We seek the thickness of a film with (100) faces at which the density of states near the Fermi level of WMoSi4 (C2/m) reaches 1.086 states/eV per atom within 0.040 states/eV per atom, using calculations with PBE in PySCF. All crystal structures were relaxed beforehand with LDA. Computations were restricted to 3.9, 7.8, 11.7 and 15.6 Å.

At 7.8 Å, the first run yields 0.468 states/eV per atom. The result is below the target. To find the direction, a second run is made at 11.7 Å, which gives 0.357 states/eV per atom.

Reversing direction, the run at 3.9 Å gives 1.099 states/eV per atom, as the last step had moved away from the target. This lies within tolerance, so the search stops after three runs.